## A search of films that contain scandium for a prescribed density of states near the Fermi level

The question is which of 12 films that contain scandium has a density of states near the Fermi level of 0.88 states/eV per atom, within 0.02 states/eV per atom. The density of states near the Fermi level is calculated for one candidate at a time with PBEsol in GPAW.

From earlier calculations, the mean nearest-neighbour distance of the candidates is as follows.

```
candidate	crystal structure	film	mean nearest-neighbour distance (Å)
Ba3Sc2Si10(11-20)	–	10 Å, Sc at the surface	2.682
Sc3In2S5(110)	–	9 Å, In at the surface	2.569
NaLi6Sc(10-10)	R-3m	7.2 Å	2.942
ScBSe3(100)	I-4m2	7.2 Å	2.204
ScAu2(100)	I4/mmm	8.8 Å	2.788
Y2Sc3B5C5(11-20)	–	7 Å, Y at the surface	1.887
ScTaGe4(110)	F222	8.8 Å	2.573
Sc2In(10-10)	P6_3/mmc	4.3 Å	2.915
ScTaB2(110)	Pmn2_1	8.4 Å	2.067
ScB2(11-20)	P6/mmm	10.9 Å	1.978
ScCu(010)	Cmcm	19.8 Å	2.646
Sc3CoC4(010)	Immm	8.6 Å	1.808
```

In earlier results for films that contain scandium, the mean nearest-neighbour distance and the density of states near the Fermi level mostly rise together, a larger mean nearest-neighbour distance corresponding to a higher density of states near the Fermi level. This trend directs the search.

For Sc3In2S5(110), the first candidate, the calculation gives 0.34 states/eV per atom. The value lies below the target. Choosing a larger mean nearest-neighbour distance, the next candidate is NaLi6Sc(10-10) at 2.942 Å, giving 0.87 states/eV per atom. This is the crystal that was looked for, and the search stops here.